For In2S3 (R-3m), which strain along [1-100] under uniaxial stress gives a volume per atom of 22.17 Å³? A result within 0.01 Å³ counts. We find out with PBE+D3(BJ) in VASP. The calculations can be done at -1, 0, +1 and +2 %. No other settings are available.

First run: at 0 %, we get 22.09 Å³. The last value was too low. Since stretching a crystal usually gives it more volume, the right move is toward +1 %. The result there is 22.17 Å³. This is close enough to the target of 22.17 Å³, and we stop after two runs.